### Screening films with (010) faces that contain selenium by ionisation energy

We search among 12 films with (010) faces that contain selenium for one with an ionisation energy of 4.8 eV within 0.1 eV, computing one candidate after the other with PBEsol in VASP 6.6.1.

For each candidate, the table gives the mean nearest-neighbour distance known from earlier calculations.

\begin{tabular}{lrrr}
\hline
candidate & crystal structure & film & mean nearest-neighbour distance (Å) \\
\hline
Mg3Se2S(010) & Cmc2\_1 & 7.2 Å & 2.4325 \\
Hg4TeSeS2(010) & Cm & 6.5 Å & 2.5502 \\
Al2Se3(010) & Cc & 10.0 Å & 2.3725 \\
CsGaSe3(010) & P2\_1/c & 6.4 Å & 2.6197 \\
Sb4Te5Se(010) & Cm & 4.2 Å & 2.7223 \\
Zn2SeS(010) & Pmc2\_1 & 6.7 Å & 2.3294 \\
Zn4SeS3(010) & Cm & 7.7 Å & 2.2831 \\
Mg2ZnHgSe4(010) & Cm & 4.2 Å & 2.4477 \\
Hf3Sn3Se4O8(010) & – & 7 Å, Se at the surface & 2.1439 \\
Sc2Sb2Te5Se(010) & Cm & 4.0 Å & 2.7134 \\
MgZn3SeS3(010) & Cm & 9.7 Å & 2.3167 \\
BiSb3Te4Se2(010) & Cm & 8.4 Å & 2.7377 \\
\hline
\end{tabular}

For films with (010) faces that contain selenium, earlier results link a larger mean nearest-neighbour distance mostly to a lower ionisation energy. We pick candidates with this in mind.

A first calculation for Zn4SeS3(010) yields 6.1 eV. Since the value is too high, we choose Sc2Sb2Te5Se(010), with a larger mean nearest-neighbour distance of 2.7134 Å, and obtain 5.0 eV. The value lies above the target, so the next candidate has a larger mean nearest-neighbour distance: BiSb3Te4Se2(010) at 2.7377 Å, giving 4.9 eV. With this the target 4.8 eV is reached, and this crystal is our answer. The search uses three runs.